Calculations with rev-vdW-DF2 in VASP 6.6.1 were used to find which of 9 crystals of space group P3m1 that contain selenium has a formation energy of −0.3501 eV/atom, within 0.0300 eV/atom. We calculated one candidate at a time.

The table below gives the known mean atomic mass for each candidate.

```
candidate    mean atomic mass (u)
ZrSn4Se2S8                   65.4
PtSeO                        96.7
Ti2VSe4S2                    58.5
PtSn3SeS7                    71.2
PtMo3Te3Se5                 105.0
PtTeSe                      133.9
TiPtSe2S2                    77.5
ZrWTe3Se                    122.8
Zr2Se3S                      75.2
```

For crystals of space group P3m1 that contain selenium, earlier results indicate that the formation energy is mostly higher where the mean atomic mass is higher. The choice of candidates follows this trend.

PtSn3SeS7 was calculated first and gave a formation energy of −0.4671 eV/atom. The last result fell short of the target. We therefore moved to a higher mean atomic mass and calculated TiPtSe2S2 (77.5 u), obtaining −0.8395 eV/atom. TiPtSe2S2 did not follow the rule of thumb, since its result lay further from the target. The mean atomic mass is thus only a partial guide. With the result below the target, we turned to ZrWTe3Se, whose mean atomic mass of 122.8 u is higher. It yielded −0.5060 eV/atom. The value was too low. The next candidate, PtTeSe, has a higher mean atomic mass of 133.9 u, and it gave −0.3699 eV/atom. It is therefore the crystal that was looked for. The search required four runs.